This problem asks for the share of Cl replaced by I that brings the mean nearest-neighbour distance of Cs2SnPbCl6 (P4/mmm) to 3.062 Å, within 0.002 Å. Each run is a PBE calculation in GPAW 26.7.0. Calculations can be carried out only at the following settings: 0, 16.7, 50, 83.3 and 100 %.

The first run, at 0 %, gives 3.057 Å. The first run, at the extreme setting, gave a value that was too low, which leaves only one direction open. The run at 50 % comes next and yields 3.169 Å. The target falls between the values obtained at 0 % and at 50 %. A run at 16.7 %, between these settings, gives 3.062 Å. This is within the tolerance, and the search ends here.

All of the runs discussed above appear in the following table, in chronological order.

```
share replaced (%)  mean nearest-neighbour distance (Å)
0                                                 3.057
50                                                3.169
16.7                                              3.062
```